We run tblite with GFN1-xTB at several values of the biaxial strain in the (0001) plane until the density of Ti4C3N (R-3m) lies within 0.007 g/cm³ of 5.191 g/cm³. We restrict the calculations to the settings -2.25, -1.5, -0.75 and 0 %, since the setup admits no others.

At -2.25 %, the first calculation yields 5.333 g/cm³.
The current value is too high. Since stretching a crystal usually lowers its density, the search moves to -0.75 %, which gives 5.235 g/cm³.
Drawing a straight line through the last two results, we expect the target at about -0.08 %. The run at 0 %, the nearest setting, yields 5.187 g/cm³.
This is close enough to the target of 5.191 g/cm³, and the protocol ends after three runs.